Which pressure puts the volume per atom of Ti3SnPb2O9 (P4/mmm) where we want it

At what pressure does Ti3SnPb2O9 (P4/mmm) reach a volume per atom of 11.885 Å³, to within 0.020 Å³? Calculations with PBEsol in VASP can settle this. The choice is limited to 0, 2, 4 and 6 GPa, so any answer has to be one of those.

The first run, at 4 GPa, gives 11.761 Å³.

The value so far is too low. Since pressure lowers the volume per atom, the next setting to try is 0 GPa, and that gives 11.999 Å³.

From the last two results, a straight line hits the target at roughly 1.9 GPa. The nearest setting, 2 GPa, gives 11.877 Å³.

The result is within the tolerance around the target, which ends the search after three runs.